### Tuning the Debye temperature of NaCl (rock salt) through the share of Cl replaced by Br

We want to know the share of Cl replaced by Br for which the Debye temperature of NaCl (rock salt) comes to 318.11 K within 7.00 K. Calculations with PBEsol+D3(BJ), carried out in SIESTA, will tell us. You are limited to the settings 0, 25, 50, 75 and 100 %, and no runs can be made at values in between.

We begin with a run at 75 %, which gives 250.46 K. Because the result is too low and a single run says nothing about the direction, we add a run at 50 %. The result is 279.04 K. Fitting a straight line through the last two runs, we expect the target at about 16 %, so the next run is at 25 %, the nearest possible setting. It gives 296.08 K. We are closer now, but not yet there, so we continue in the same direction to 0 % and obtain 333.37 K. The search ends without a match. The neighbouring settings 0 % and 25 % give results on either side of the target of 318.11 K, but neither falls within the tolerance. The closer of the two is 0 %, with 333.37 K, and a straight line between the two results would reach the target at about 10 %.